**Search over strain along [100] under uniaxial stress for a target transverse strain of K2Hg3Ge2S8 (C2)**

This search looked for the strain along [100] under uniaxial stress that brought the transverse strain of K2Hg3Ge2S8 (C2) to -0.60 %, within 0.10 %, using PBEsol calculations in VASP. Runs were possible only at -3, -1.5, +1.5 and +3 %.

The first run, at -3 %, gave 1.43 %. The last value was too high. The next setting, +1.5 %, was taken from the side indicated by the fact that a crystal that is stretched in one direction usually shrinks across it, and the run gave -0.57 %. The result matched the target of -0.60 % within the tolerance, and no further runs were made.